## Search among crystals that contain indium for a given band gap

Question: which of 13 crystals that contain indium has a band gap of 0.202 eV, within 0.030 eV? The band gap is calculated with LDA in SIESTA 5.4.2, one candidate at a time.

For each candidate, the mean nearest-neighbour distance from earlier calculations is as follows.

| candidate | structure | mean nearest-neighbour distance (Å) |
|---|---|---|
| GaInTe2 | I222 | 2.85 |
| Sr2NbInO6 | Fm-3m | 2.15 |
| ZrAlInNi2 | Cmmm | 2.55 |
| AlIn2N3 | I-4m2 | 2.03 |
| AlGaIn3N5 | R3m | 2.00 |
| Ti2In | P6_3/mmc | 2.72 |
| In2BSbAs2 | Imm2 | 2.30 |
| InAgS2 | R3m | 2.48 |
| InAg5SnSb | Pmm2 | 2.88 |
| InSe | P6_3/mmc | 2.64 |
| Ga4In2As5P | Cm | 2.45 |
| InS | wurtzite | 2.62 |
| YSc2In2N5 | R-3m | 2.28 |

Trend for crystals that contain indium from earlier results: larger mean nearest-neighbour distance, mostly smaller band gap. The search follows this trend.

Starting with Ga4In2As5P gives 0.148 eV.

The value is below the target. The next candidate, YSc2In2N5, has a smaller mean nearest-neighbour distance (2.28 Å) and gives 0.580 eV.

The value is above the target. The next candidate, In2BSbAs2, has a larger mean nearest-neighbour distance (2.30 Å) and gives 0.180 eV.

This is within the tolerance of the target, so this crystal is the one sought.